Calculations with PW91 in VASP are carried out at several settings of strain along [0001] under uniaxial stress in order to determine where the density of NbVBC (R3m) reaches 6.431 g/cm³, within 0.004 g/cm³. Calculations are available only at the following settings: 0, +1, +2 and +3 %.

At 0 %, the starting point, the calculation returns 6.462 g/cm³. With the value too high, the relation that stretching a crystal usually lowers its density determines the side on which to continue. The run at +2 % returns 6.404 g/cm³. On a linear estimate from the last two runs, the target lies near +1.1 %. The closest setting available is +1 %, and the result there is 6.433 g/cm³. The deviation from 6.431 g/cm³ is within the tolerance. The search is therefore complete after three runs.